To identify a crystal with a density of 15.107 g/cm³ (tolerance 0.400 g/cm³) among 14 crystals that contain tungsten, PET-OMat-S calculations were run in UPET 0.3.1 for one candidate at a time. The mean atomic mass was already known for every candidate and is listed below.

\begin{tabular}{lr}
\hline
candidate & mean atomic mass (u) \\
\hline
TaNbWC3 (P3m1) & 82.3 \\
Nb5W3 (Cmm2) & 127.0 \\
WMo (R3) & 139.9 \\
ZrTa2CrW2 (C2/m) & 145.5 \\
AlW3 (Pm-3n) & 144.6 \\
TiW4 (R-3m) & 156.6 \\
TiNbAl12W2 (I4/mmm) & 52.0 \\
Sr2WO5 (Pnma) & 54.9 \\
LiLaW2Se8 (I-4) & 95.4 \\
Co2Cu3IrWMo (Pm) & 97.6 \\
TiWTe8 (P422) & 125.3 \\
HfCr2WN4 (P3m1) & 65.3 \\
K2WSnO6 (Fm-3m) & 47.7 \\
TiWSi2Ge2 (C2) & 72.2 \\
\hline
\end{tabular}

Among crystals that contain tungsten, earlier results showed that the density was mostly higher where the mean atomic mass was higher, and candidates were chosen accordingly. Starting with Sr2WO5, we obtained 6.327 g/cm³. The result was too low, so a crystal with a higher mean atomic mass was chosen next: AlW3, with a mean atomic mass of 144.6 u. It gave 15.339 g/cm³. This value agreed with the target of 15.107 g/cm³ within the tolerance, and the crystal was taken as the one sought.